### Dependence of the minimum direct gap of MgO (rock salt) on strain along [111] under uniaxial stress

Calculations with GLLB-SC in GPAW are used to locate the strain along [111] under uniaxial stress at which the minimum direct gap of MgO (rock salt) equals 8.333 eV to within 0.009 eV. Lattice parameters and atomic positions were fixed at the values from an r2SCAN relaxation. Runs are available only at 0, +0.5, +1 and +1.5 %.

We begin at 0 % and obtain 8.398 eV.

The starting run, at the edge of the range, returned a value above the target. This leaves settings on a single side. The run with +0.5 % follows and yields 8.336 eV.

This is within the tolerance, and the search ends.